Task: find, among 15 crystals of space group Fddd that contain oxygen, a crystal whose formation energy is -2.82 eV/atom (tolerance 0.05 eV/atom). Method: PBE, program: VASP, one candidate per run. Known in advance for every candidate: the mean atomic mass.

| candidate | mean atomic mass (u) |
|---|---|
| Na2SO4 | 20.3 |
| CaMn2O4 | 30.6 |
| InBrO | 70.2 |
| Na2TeO4 | 33.9 |
| InHO | 43.9 |
| SiO2 | 20.0 |
| Mn2CdO4 | 40.9 |
| MgNi2O4 | 29.4 |
| MgMn2O4 | 28.3 |
| SrMn2O4 | 37.4 |
| Na2SeO4 | 27.0 |
| InOF | 49.9 |
| InClO | 55.4 |
| LiAuO | 73.3 |
| Mn2HgO4 | 53.5 |

For crystals of space group Fddd that contain oxygen, earlier results indicate that the formation energy is mostly higher where the mean atomic mass is higher. The choice of candidates follows this trend.

For LiAuO, the first candidate, the calculated formation energy is -0.94 eV/atom. Since the value exceeds the target, we move to a lower mean atomic mass and take SiO2, whose mean atomic mass is 20.0 u. The result is -2.79 eV/atom. The result is within the tolerance, so this is the crystal that was looked for.